The search is for a crystal among 11 crystals that contain silicon whose effective hole mass is 0.8 mₑ within 0.1 mₑ. Calculations with PBEsol in FLEUR are done for one candidate at a time. All structures were relaxed with r2SCAN before these calculations were carried out.

For each candidate, band gap is already known from earlier calculations and is listed here:

| candidate | structure | band gap (eV) |
|---|---|---|
| SiGe | zinc blende | 0.5 |
| Ca2SiGeO6 | Fm-3m | 2.2 |
| Ti2SiGeO8 | Immm | 1.1 |
| TiSiC2 | P3m1 | 1.0 |
| Tl2SiF6 | Fm-3m | 4.8 |
| Si2SnPbO8 | Cmmm | 1.0 |
| SiSn | zinc blende | 0.4 |
| ZrSiC2 | R3m | 1.0 |
| SiC | zinc blende | 1.2 |
| Si2GeSnO8 | Cmmm | 2.6 |
| Ca6Si2SO | C2/m | 0.6 |

The choice was guided by a trend seen in earlier results for crystals that contain silicon: a larger band gap mostly comes with a larger effective hole mass.

SiSn was calculated first and gives 0.1 mₑ.

To bring the result up, Ca2SiGeO6 was tried, having a larger band gap of 2.2 eV. It gives 0.9 mₑ.

The search therefore stops here, since this is the crystal that was sought.